### Finding the biaxial strain in the (001) plane that gives Si5GeN8 (Pm) the wanted minimum direct gap

The goal is a minimum direct gap of 4.171 eV for Si5GeN8 (Pm), within 0.010 eV. We change the biaxial strain in the (001) plane and calculate the minimum direct gap with PBEsol, using VASP 6.6.1. The available settings are -2, -1, 0, +1 and +2 %. No other values can be used.

Run 1 is at +2 %. We get 3.910 eV.

Our first run took an end setting. The value came out too low. So we can only move in one direction. We try +1 % and get 4.040 eV.

A straight line through the last two runs reaches the target at about 0.0 %. The nearest available setting is 0 %. It gives 4.148 eV.

The result moved toward the target but did not reach it. So we go on to -1 % and get 4.212 eV.

The search ends without a match. The results for -1 % and 0 % enclose 4.171 eV, but both miss the tolerance. We report 0 %, which gives 4.148 eV. A straight line between the two points gives roughly -0.4 %.